**Adjusting biaxial strain in the (10-10) plane to reach a target in-plane stress in MgZn2O3 (P3m1)**

At which biaxial strain in the (10-10) plane does MgZn2O3 (P3m1) have an in-plane stress of -4.662 GPa, to within 0.500 GPa? Calculations with PET-OMat-S+D3(BJ) in UPET are used to answer this. Runs are possible only at the following settings: -3, -1.5, +1.5 and +3 %.

Starting at +3 %, the calculation gives 5.404 GPa.
Our value at this stage is too high, and more stretching needs more tensile stress. The next setting is therefore -1.5 %, with a result of -2.584 GPa.
A straight line through the last two runs reaches the target at about -2.7 %. The nearest available setting is -3 %, which gives -4.993 GPa.
That is close enough to -4.662 GPa, and the search stops after three runs.